# Adjusting strain along [100] under uniaxial stress to reach a chosen transverse strain in LaSO (Cmce)

This workflow looks for the strain along [100] under uniaxial stress that brings the transverse strain of LaSO (Cmce) to -0.21 %, allowing a deviation of 0.04 %, and answers the question with PBEsol calculations in the unnamed code. Calculations are limited to a fixed set of settings, namely -1.5, -0.75, +0.75 and +1.5 %.

The first run, at -1.5 %, gives 0.39 %.

It is known that a crystal that is stretched in one direction usually shrinks across it. With the value so far too high, the workflow continues on the side this indicates and calculates +0.75 %, which yields -0.19 %.

Since the result falls inside the tolerance, the search is complete after two runs.